## Target substitution energy: a search among point defects in crystals that contain sulfur

We are looking among 10 point defects in crystals that contain sulfur for one with a substitution energy of 1.66 eV, give or take 0.09 eV. Candidates are calculated one by one with PBE in SIESTA.

For each candidate, the distance to the site's neighbours from earlier calculations is listed below.

```
candidate  crystal structure                                                              defect  mean distance to neighbours (Å)
Zn3CdSeS3               P3m1  Al-doped, +3% biaxial strain in the (0001) plane, cell of 32 atoms                             2.38
Cd3Se2S                   R3                                          As-doped, cell of 24 atoms                             2.63
SnSeS                     C2                                          As-doped, cell of 24 atoms                             2.74
Zn3P2S8                P-4n2                                          Li-doped, cell of 26 atoms                             2.39
HfZnCu2S4                I-4                                          Ag-doped, cell of 32 atoms                             2.53
Zr3HfS8                   Pm                                          Ta-doped, cell of 24 atoms                             2.56
La2PbS4                I-42d                                          Au-doped, cell of 28 atoms                             3.04
KAg2SbS4               I-42m                                          Mn-doped, cell of 32 atoms                             2.39
ZnCdSeS                 P3m1                                          Cl-doped, cell of 32 atoms                             2.70
BPS4                     I-4                                          Ge-doped, cell of 30 atoms                             2.43
```

Earlier results for point defects in crystals that contain sulfur show that a larger distance to the site's neighbours mostly goes with a higher substitution energy. We use that to guide the choice.

Our first run is on Li-doped Zn3P2S8, which gives 0.05 eV. Since the value is too low, we try Cl-doped ZnCdSeS, which has a larger distance to the site's neighbours of 2.70 Å. Result: 0.84 eV. Linear estimate from the last two results: a distance to the site's neighbours of about 3.02 Å. Among the candidates left, Au-doped La2PbS4 is closest (3.04 Å) and gives 2.74 eV. Above target, so on to As-doped SnSeS, where the distance to the site's neighbours is smaller (2.74 Å). It gives 1.62 eV. That matches the target of 1.66 eV, and the search ends with this crystal.